This section records a search for the pressure that brings the band gap of C11F7 (C2/m) to 3.010 eV, with a tolerance of 0.009 eV. All runs use HSE06+D3 in VASP 6.6.1. Calculations are available only at the following settings: 0, 2, 4 and 8 GPa.

The first setting tried is 0 GPa, and the value there is 3.093 eV.

The search proceeds to 4 GPa and obtains 2.973 eV. This follows from the first run, made at the edge of the range, having returned too high a value, which left only one side to explore.

The last two runs, joined by a straight line, point to about 2.8 GPa. The nearest setting that can be used is 2 GPa, giving 3.014 eV.

This is within the tolerance, and the search ends after three runs.